Problem: for MgZnO2 (P3m1), which thickness of a film with (11-20) faces brings the electron affinity to 3.16 eV within 0.02 eV? Each trial is a PBE calculation in SIESTA 5.4.2. The search is restricted to 4.9, 6.6, 8.2 and 9.9 Å, since no other settings can be run.

We begin at 8.2 Å and obtain 3.38 eV. The value is above the target, but one point gives no direction. A second run at 4.9 Å gives 3.15 eV. This lies within the tolerance, so the search ends after two runs.